We sought the biaxial strain in the (001) plane at which the band gap of Li2CdSnS4 (Pmn2_1) reaches 2.149 eV within 0.020 eV, using r2SCAN calculations in the unnamed code. Calculations are available only at the following settings: 0, +1.2, +2.4 and +3.6 %.

The search started at 0 % with a result of 2.465 eV. Since the initial calculation was performed at the extreme setting and already exceeded the target, the search could continue in one direction only. The setting +2.4 % was examined next and yielded 2.259 eV. Drawing a straight line through the two most recent runs gives an estimate of about +3.7 %. The nearest setting available is +3.6 %, which yields 2.140 eV. The result is within the tolerance, so no further runs were required.